Using rev-vdW-DF2 in VASP, I searched for the pressure at which CrSBr (Pmmn) has a lattice parameter c of 7.2024 Å, with a tolerance of 0.0400 Å. In practice, runs were possible at the following settings and no others: 0, 2, 4 and 6 GPa.

At 0 GPa, the first calculation gives 7.9777 Å. It is known that pressure usually shortens the lattice parameters. As the result up to this point was too high, this pointed towards 2 GPa, which gave 7.5535 Å.

A linear estimate based on the last two runs gives about 3.7 GPa. The nearest available setting is 4 GPa, and there the result is 7.2971 Å. Since the last step did not go far enough, the next run was at 6 GPa, further on. The result is 7.1116 Å. None of the available settings met the tolerance. The target, 7.2024 Å, lies between the results for 4 GPa and 6 GPa, two neighbouring settings, and 6 GPa comes closest with 7.1116 Å. Drawing a straight line between the two results gives an estimate of about 5.0 GPa for the target.